What biaxial strain in the (111) plane gives SiC (zinc blende) the minimum direct gap we want?

The question here is which biaxial strain in the (111) plane brings the minimum direct gap of SiC (zinc blende) to 4.563 eV, within 0.004 eV. We answer it with PW91 calculations in FLEUR. The structures themselves were not relaxed in these calculations. That step had been done earlier with PBE. The choice is limited to the settings that can actually be calculated, namely -1.5, -1, -0.5 and 0 %.

To begin with, a run at -0.5 % gives 4.538 eV. It is too low so far, but one run alone cannot tell us which way to move. A second run at -1.5 % gives 4.476 eV. The last two runs, joined by a straight line, reach the target at roughly -0.10 %. So the next run is at 0 %, the nearest setting available, giving 4.563 eV. This meets the target of 4.563 eV within the tolerance, so no further runs are needed. In all, the search took three runs.